Which of 10 crystals of space group Imm2 has a formation energy of -0.41 eV/atom, within 0.10 eV/atom? Each candidate is calculated in turn. The calculations use PBEsol in ABINIT. The table below shows the mean nearest-neighbour distance for each candidate. These values come from earlier calculations.

```
candidate  mean nearest-neighbour distance (Å)
Ga3AsPN                                 2.2085
In5AsP4                                 2.5536
Cu2GeTe3                                2.5468
Al2GaP3                                 2.3645
Al2InSbP2                               2.4472
BaSrTi2O6                               2.0616
Al3Ga2As5                               2.4540
In3P2N                                  2.2992
Al2GaAs3                                2.4554
LaScAl2O6                               1.9556
```

Among crystals of space group Imm2, a larger mean nearest-neighbour distance mostly goes with a higher formation energy. Earlier results show this. The choice of candidate follows from it. Al2GaP3 is calculated first. Its formation energy is -0.52 eV/atom. Too low. The next pick is Al3Ga2As5, whose mean nearest-neighbour distance is larger, at 2.4540 Å. The result is -0.39 eV/atom. It matches the target of -0.41 eV/atom. The search stops after two runs.